Using r2SCAN0 in the unnamed code, we looked for the volume per atom at which the pressure of BP (zinc blende) comes to 9.5 GPa, allowing a deviation of 0.9 GPa. Calculations are available only at 10.981, 11.214, 11.671 and 12.149 Å³, so the answer is limited to these settings.

The search began at 11.214 Å³, where the value is 5.7 GPa. The value so far is too low, and since a smaller volume means a higher pressure, the next run moved to 10.981 Å³, which gave 10.0 GPa. This lies within the tolerance around the target of 9.5 GPa, so the search ends after two runs.